To establish the biaxial strain in the (0001) plane that gives Ge2SnTe3 (P-3m1) a strain normal to the plane of −0.77 % (tolerance 0.20 %), a series of PBEsol calculations was performed with GPAW 26.7.0. Runs are available at -2, -1, +1 and +2 % and at no other settings.

The search started at −2 %, where the value obtained was 2.02 %. The next setting, +1 %, was selected on physical grounds: the value so far was too high, and a crystal that is stretched in a plane usually gets thinner across it. This run gave −0.87 %. With this value inside the tolerance, the search was concluded. An interpolation between the runs indicates that −0.77 % itself would be obtained at roughly +0.90 %.